This section asks one question. What pressure gives AlP (wurtzite) a lattice parameter a of 3.8505 Å, within 0.0030 Å? Runs with MACE-MPA-0 in MACE 0.3.16 settle it. The available settings are 0, 1, 2, 3 and 4 GPa. No others can be used.

First, a run at 0 GPa. It gives 3.8792 Å. A value that is too high calls for a change of setting. Since pressure usually shortens the lattice parameters, the change went toward 2 GPa. This gave 3.8518 Å. With 3.8518 Å at 2 GPa, the target is met. This took two runs.